Finding the shear strain between [100] and [010] that gives Bi2IBr (Cm) a target mean nearest-neighbour distance

At which shear strain between [100] and [010] does the mean nearest-neighbour distance of Bi2IBr (Cm) reach 3.0313 Å, within 0.0008 Å? We answer this with PBE+D3 calculations in SIESTA. Keep in mind that runs are possible only at 0, +1.5, +3 and +4.5 %.

At 0 %, the starting point, the result is 3.0375 Å. With the first run at one end of the range giving too high a value, the search can only continue toward the other end. The next step is +1.5 %, which yields 3.0335 Å. A straight line through the last two runs reaches the target at about +2.3 %. The nearest setting available is +3 %, and it gives 3.0296 Å. Between +1.5 % and +3 % there is no further setting to try, and neither of them comes within the tolerance of the target, even though 3.0313 Å lies between their results. The closer one is +3 %, giving 3.0296 Å. Drawing a straight line between the two results, the target is reached at about +2.3 %.